### Reaching a set band gap in LiAlO2 (R-3m) by adjusting the pressure

This section searches for the pressure at which LiAlO2 (R-3m) has a band gap of 6.34 eV, within 0.04 eV. The runs use PBE in Quantum ESPRESSO. The data set covers 0, 3, 6 and 12 GPa and no intermediate settings.

First, at 0 GPa: 6.13 eV. With the first run at an extreme setting and a result below the target, there is no room to go further out. The search continues with 6 GPa and obtains 6.52 eV.

The last two runs, joined by a straight line, point to about 3.2 GPa. The nearest setting available is 3 GPa, and it gives 6.33 eV. That result is close enough to 6.34 eV, and the search stops after three runs.

Below is a record of each run described so far, listed in the order in which it was carried out.

| pressure (GPa) | band gap (eV) |
|---|---|
| 0 | 6.13 |
| 6 | 6.52 |
| 3 | 6.33 |